Searching crystals that contain niobium for a target maximum atomic spin moment

In this exercise, the maximum atomic spin moment of 11 crystals that contain niobium is calculated one candidate at a time, using LDA in GPAW 26.7.0, until one comes within 0.080 μB of 1.565 μB. The geometries come from an earlier relaxation with PBEsol.

The table below lists the density of states near the Fermi level of every candidate, taken from earlier calculations.

```
candidate            DOS within 0.2 eV of the Fermi level (states/eV per atom)
NbMnSi (P-62m)                                                           0.770
NbCo2Pt (P4/mmm)                                                         0.698
TiNb2O6 (P-3m1)                                                          0.724
NbVSe4 (Cmmm)                                                            0.750
Nb3Co3SiGe2 (P-62m)                                                      0.937
NbCrWN3 (Imm2)                                                           0.463
Nb2FePt3 (R-3m)                                                          1.348
TaNbCrN3 (Imm2)                                                          0.617
NbCrCN (R3m)                                                             0.604
NbCoCu (Imma)                                                            1.308
Nb2CrCN2 (Imm2)                                                          0.470
```

Among crystals that contain niobium, a higher density of states near the Fermi level has mostly gone with a smaller maximum atomic spin moment in earlier results. This helps us decide which candidate to try.

We start with NbMnSi. Its maximum atomic spin moment is calculated to be 0.534 μB. To bring the value up, we pick a crystal with a lower density of states near the Fermi level: NbCrWN3, at 0.463 states/eV per atom. This gives 2.371 μB. The last two results, joined by a straight line, point to a density of states near the Fermi level near 0.598 states/eV per atom. We therefore try NbCrCN (0.604 states/eV per atom), the nearest remaining candidate, and obtain 1.551 μB. The result for NbCrCN, 1.551 μB, is close enough to 1.565 μB, and the search ends after three runs.